The question for Mg3CdO4 (Pm-3m) is at which biaxial strain in the (111) plane its minimum direct gap reaches 4.58 eV, within 0.01 eV. We answer it with HSE06 calculations in VASP. The geometries were taken as relaxed with PBE, a different method from the one used for these results. The choice is restricted to the settings we can actually run, which are -1.5, -1, -0.5 and 0 %.

At −1.5 %, the first result is 4.62 eV.

Too high at the very first setting, which was already at the edge of the range. So the search can only continue on one side, and −1 % is the next stop. It returns 4.58 eV. Good enough: it is inside the tolerance band around 4.58 eV, so no further runs are needed.